Our task is to find the strain along [0001] under uniaxial stress for which the volume per atom of AlBN2 (P3m1) comes to 8.249 Å³, allowing a deviation of 0.005 Å³. The calculations are done with CHGNet 0.3.0 in the chgnet package. The available settings are -1.2, 0, +1.2 and +2.4 %. Any answer therefore has to be one of these values.

At 0 %, the starting point, the calculation yields 8.212 Å³. The result so far is too low. Since stretching a crystal usually gives it more volume, the next setting should lie on the side that corrects this, so we ran +1.2 %, which gave 8.248 Å³. This meets the target within the tolerance, and the search stops here. All together, two runs were made.